# Search for a target bulk modulus among crystals that contain lutetium

Which of 14 crystals that contain lutetium has a bulk modulus of 122 GPa, within 6 GPa? The bulk modulus is calculated with SevenNet-0 in SevenNet 0.13.0, one candidate at a time.

The formation energy of each candidate, known from earlier calculations, is listed below.

<table>
<tr><th>candidate</th><th>structure</th><th>formation energy (eV/atom)</th></tr>
<tr><td>PrLuSn6</td><td>P4/mmm</td><td>-0.44</td></tr>
<tr><td>LuSc2AlO6</td><td>R3</td><td>-3.42</td></tr>
<tr><td>NaLi2Lu3Rh3Sb3</td><td>Imm2</td><td>-0.67</td></tr>
<tr><td>La2LuYO6</td><td>Pm</td><td>-3.50</td></tr>
<tr><td>Na3LuCdSe4</td><td>P-43m</td><td>-0.98</td></tr>
<tr><td>LuScTaNbO8</td><td>P2</td><td>-3.19</td></tr>
<tr><td>LuScPCl</td><td>R3m</td><td>-1.55</td></tr>
<tr><td>Lu3PbS4</td><td>Pm-3m</td><td>-1.42</td></tr>
<tr><td>LuZrHf2</td><td>Pmm2</td><td>0.06</td></tr>
<tr><td>LuAlGaInO6</td><td>Cm</td><td>-2.45</td></tr>
<tr><td>LuTaO4</td><td>P2_1/c</td><td>-3.32</td></tr>
<tr><td>LuYO3</td><td>R32</td><td>-3.62</td></tr>
<tr><td>LuGaO3</td><td>R-3</td><td>-2.73</td></tr>
<tr><td>LuSc2AlO6</td><td>P-6m2</td><td>-3.35</td></tr>
</table>

For crystals that contain lutetium, earlier results indicate that the bulk modulus is mostly lower where the formation energy is higher. The choice of candidates follows this.

1. The search begins with LuGaO3. Its bulk modulus is 177 GPa.
2. The result exceeds the target. The next candidate therefore has a higher formation energy: Lu3PbS4 (-1.42 eV/atom), which gives 71 GPa.
3. From a straight line through the two latest results, the target corresponds to a formation energy of roughly -2.05 eV/atom. Among the remaining crystals, LuAlGaInO6 (-2.45 eV/atom) is closest. Its result is 108 GPa.

The search produced no match. Its rule and the results obtained narrow the required formation energy to between -2.73 eV/atom and -2.45 eV/atom, and no candidate still untested lies in that range. Of the crystals computed, LuAlGaInO6 gave the closest value, 108 GPa.